The question is this. At which biaxial strain in the (001) plane does the basal-plane product of resistivity and mean free path of CuAu (P4/mmm) reach 7.29 ×10⁻¹⁶ Ω m², within 0.01 ×10⁻¹⁶ Ω m²? We answer it with calculations using r2SCAN in the unnamed code. The atomic positions and cell shapes had already been relaxed with PBEsol. The present calculations start from those structures. The available settings are limited to 0, +0.5, +1 and +1.5 %. Other settings cannot be computed.

The search begins at 0 %, and this run gives 7.53 ×10⁻¹⁶ Ω m². The first setting tried was the outermost one available. The value it produced was too high. Only one direction is left open. The next run uses +0.5 % and returns 7.44 ×10⁻¹⁶ Ω m². Following the straight line through the last two runs leads to about +1.33 %. So the next run is at +1.5 %, which yields 7.29 ×10⁻¹⁶ Ω m². This meets the target of 7.29 ×10⁻¹⁶ Ω m² within the tolerance. The search took three runs.